The question here is at which strain along [100] under uniaxial stress the uniaxial stress of Ge2SiN4 (P2_1/m) reaches 4.11 GPa, within 0.40 GPa. I answer it with calculations using SevenNet-l3i5 in SevenNet. Runs are possible only at the following settings: -2, -1, +1 and +2 %.

The first run, at -2 %, gives -3.89 GPa. The value so far is too low. Since more stretching needs more tensile stress, the next run moves to -1 %, which gives -1.99 GPa. Linearly, the last two runs point to about +2.2 %. The run at +2 %, as close as the settings allow, gives 4.19 GPa. That is close enough to the target of 4.11 GPa, and the search stops after three runs.